Find which of 10 crystals of space group P2_1/c has a density within 0.30 g/cm³ of 2.36 g/cm³. Each candidate is calculated in turn, using rev-vdW-DF2 in CP2K.

The mean atomic mass, already known for each candidate, is listed below.

| candidate | mean atomic mass (u) |
|---|---|
| PdPtS4 | 72 |
| PdPtSe4 | 103 |
| OsAsS | 99 |
| TiGeO4 | 31 |
| ZrHfO4 | 56 |
| H3CCl | 10 |
| ZnSnN2 | 53 |
| FeAsS | 54 |
| PdPtTe4 | 135 |
| GeH3F | 19 |

Earlier results for crystals of space group P2_1/c show that those with a higher mean atomic mass mostly have a higher density. This guides the choice. The calculation for FeAsS, taken first, gives 6.22 g/cm³. The value is too high. Moving to a lower mean atomic mass, GeH3F (19 u) gives 2.42 g/cm³. The result agrees with the target of 2.36 g/cm³ within the tolerance, so this is the crystal sought.